The uniaxial stress of TiMoCN (P3m1) versus the strain along [0001] under uniaxial stress, and where it meets the target

Which strain along [0001] under uniaxial stress brings the uniaxial stress of TiMoCN (P3m1) to 2.337 GPa, give or take 0.500 GPa? The calculations below, done with SevenNet-l3i5 in SevenNet 0.13.0, settle it. Settings other than -1, -0.5, +0.5 and +1 % could not be run, so only those values are covered.

I began at -1 % and got -4.883 GPa. So far the result is too low, and more stretching needs more tensile stress. That points to +0.5 %, and running it gave 2.375 GPa. That matches 2.337 GPa within tolerance, so the search is done.